This search covers 9 crystals of three elements. The target is a reflectance at 589 nm of 9 %, within 1 %. We run LDA in Elk for one candidate at a time. Before these calculations, the structures were relaxed with a different method, HSE06.

For each candidate, the band gap is known from earlier work. Here are the values.

| candidate | band gap (eV) |
|---|---|
| Ca4H7F (P-43m) | 0.8 |
| Ge3PbTe4 (R3m) | 0.5 |
| CaHF (half-Heusler) | 4.3 |
| NaCdF3 (cubic perovskite) | 2.3 |
| CaAg2S2 (P-3m1) | 0.6 |
| MgSiO3 (R-3) | 6.2 |
| Ba2SnO4 (I4/mmm) | 2.7 |
| Ca4H3F5 (P-43m) | 4.5 |
| RbCdF3 (cubic perovskite) | 2.9 |

Among crystals of three elements, the reflectance at 589 nm is mostly lower where the band gap is larger. This is known from earlier results. We choose candidates with it in mind.

The search begins with Ge3PbTe4, which gives 62 %. This is too high. So we pick a crystal with a larger band gap: Ca4H3F5, with 4.5 eV. It gives 7 %. From the last two points, a straight line suggests a band gap near 4.4 eV. We take CaHF, which has 4.3 eV. The result is 8 %. This value is close enough to 9 %. We have found our crystal.